# Thickness of a film with (100) faces required for a target surface energy in Si2GeC (Pmn2_1)

This search determines the thickness of a film with (100) faces that gives Si2GeC (Pmn2_1) a surface energy of 1.202 J/m² within 0.020 J/m². Each run is a PBEsol calculation in the unnamed plane-wave code. The available settings are limited to 5.1, 6.8, 8.5 and 10.1 Å.

The first run, at 5.1 Å, gives 1.407 J/m².

The first run used the setting at one end of the range. Its value was too high. Only settings on one side are left, so 8.5 Å is next. It gives 1.200 J/m². This is within the tolerance, and the search ends here.